We want to find, among 14 crystals of space group P4/mmm, a crystal whose density is 11.2 g/cm³, allowing 0.4 g/cm³. The density is calculated for one candidate after another with PBEsol in VASP. For every candidate we already have the mean atomic mass, and the table gives it.

```
candidate,mean atomic mass (u)
CoNiO2,37.4
SrZrO3,45.4
K2TaNbO6,44.8
KYSe2,71.5
TaNbO6,46.2
TaSi,104.5
Sc3Al,40.5
TiPd,77.1
InGeCl5,52.1
MgBH5,5.7
CdPd,109.4
CaScBr5,69.2
BN,12.4
FeCo3,58.2
```

Earlier results for crystals of space group P4/mmm show that those with a higher mean atomic mass mostly have a higher density, and this guides the choice. The first candidate is TiPd, and its density comes out as 8.6 g/cm³. We are below the target, so we move to a higher mean atomic mass and take TaSi (104.5 u). The result is 11.4 g/cm³. That matches the target of 11.2 g/cm³, so this crystal is the one sought.